### Finding the right pressure for a chosen minimum optical phonon frequency in GaInAsP (P3m1)

The task is to find the pressure at which GaInAsP (P3m1) has a minimum optical phonon frequency of 28 cm⁻¹, within 1 cm⁻¹, using GFN1-xTB calculations in tblite 0.8.0. The search is confined to 0, 1, 2, 3 and 4 GPa, as these are the only settings at which runs can be made.

Starting at 1 GPa, the calculation gives 36 cm⁻¹. With the value too high and no direction yet known, the next calculation goes to 2 GPa. It returns 32 cm⁻¹. A linear estimate puts the target at about 3.0 GPa. With 3 GPa as the closest available setting, the calculation returns 28 cm⁻¹. This lands close enough to the target of 28 cm⁻¹, and the search stops there.